**Finding the strain along [100] under uniaxial stress that gives IrCS4 (P2_1/c) a target uniaxial stress**

For IrCS4 (P2_1/c), I need the strain along [100] under uniaxial stress that brings the uniaxial stress to -0.87 GPa, within 0.20 GPa. The runs use PET-MAD-S 1.6 in UPET. Only -1.5, -0.75, +0.75 and +1.5 % can be computed, so I stay with those.

First run, at +0.75 %: 0.84 GPa.

So far the result is too high. I know that more stretching needs more tensile stress. That points to -0.75 %, and there I got -0.93 GPa. Done. -0.75 % gives -0.93 GPa, close enough to -0.87 GPa.